Sought: the biaxial strain in the (001) plane that gives ErNiSb (half-Heusler) a density of 9.20 g/cm³, within 0.02 g/cm³. All runs were made with PET-OMat-S in UPET. No settings other than -2.25, -1.5, -0.75 and 0 % were considered in the calculations.

At -0.75 %, the first run yields 9.31 g/cm³.

The next run used 0 %, which gave 9.20 g/cm³. This setting was chosen on the side indicated by physics, since stretching a crystal usually lowers its density and the preceding value was too high.

The target 9.20 g/cm³ is thereby reached within the tolerance, and no further runs were made.